For LaMg3 (Fm-3m), we vary the share of Mg replaced by Ag until the volume per atom matches 23.63 Å³ to within 0.04 Å³, calculated with r2SCAN in VASP 6.6.1. Runs can be carried out only at 0, 33.3, 66.7 and 100 %, with no intermediate settings.

We start at 0 % and obtain 26.24 Å³. The opening run at the edge of the range produced a value that is too high. With one side excluded, the search continues at 66.7 %, which yields 23.56 Å³. With the target bracketed by 0 % and 66.7 %, the next run is at 33.3 %. It yields 23.65 Å³. No further adjustment is required, as this result meets the tolerance. Exactly 23.63 Å³ would follow at approximately 40.7 %, by interpolation between runs.

The complete sequence of runs is given in the table below.

```
share replaced (%)  volume per atom (Å³)
0                                  26.24
66.7                               23.56
33.3                               23.65
```